Suppose we need the work function of NiAg (WC type) to be 4.174 eV, to within 0.010 eV. At which thickness of a film with (11-20) faces does that happen? Calculations with r2SCAN in VASP can tell us. Keep in mind that runs can only be done at the following settings: 4, 5.4, 6.7 and 8.1 Å.

Our first try is at 6.7 Å, and it gives 4.224 eV.

Too high so far. One run is not enough to tell the direction, so the next calculation is at 8.1 Å, giving 4.171 eV.

That is within the tolerance of the target, so the search is finished.